At which pressure does the volume per atom of TiAl (P4/mmm) reach 15.87 Å³, within 0.05 Å³? This is answered with vdW-DF-cx calculations in VASP 6.6.1. Only the following settings can be run: 0, 2, 4, 6 and 8 GPa.

We start at 8 GPa and obtain 14.98 Å³. Current value: too low. Because pressure lowers the volume per atom, the search moves toward 6 GPa. Result: 15.19 Å³. Drawing a straight line through the last two points puts the target near -0.5 GPa. We run at 0 GPa, the closest setting, and get 15.90 Å³. The run at 0 GPa gives 15.90 Å³, close enough to 15.87 Å³. The search is finished after three runs.